In this example, the question is at which biaxial strain in the (001) plane the volume per atom of GdZn2AgPt2 (Imm2) reaches 17.80 Å³, within 0.04 Å³. To answer it, we run calculations with PET-OMat-S in UPET 0.3.1. For this question, the allowed settings are -2.4, -1.2, 0, +1.2 and +2.4 %. A run at any other setting is not possible.

Our first try is at 0 %, and it gives 17.58 Å³. So far the value is too low. Since stretching a crystal usually gives it more volume, the next setting should lie on the side this points to, so we try +1.2 %. It gives 17.80 Å³. That is within the tolerance of the target, so the search is finished.